## How the biaxial strain in the (100) plane can be chosen to give WMo (Cmmm) a set mean nearest-neighbour distance

For WMo (Cmmm), we look for the biaxial strain in the (100) plane that brings the mean nearest-neighbour distance to 2.745 Å, allowing a deviation of 0.002 Å, and we do so by running PBE calculations in CP2K 2026.2. Here the choice is limited: a run can be performed at -3, -2, -1 and 0 %, and at no other setting.

Our first run is made at −2 % and returns 2.723 Å. So far the result is too low. Physics tells us that stretching a crystal usually moves its atoms apart, and following that hint we move to 0 %, where the value comes out at 2.746 Å. This meets the target of 2.745 Å within the tolerance, which brings the search to an end.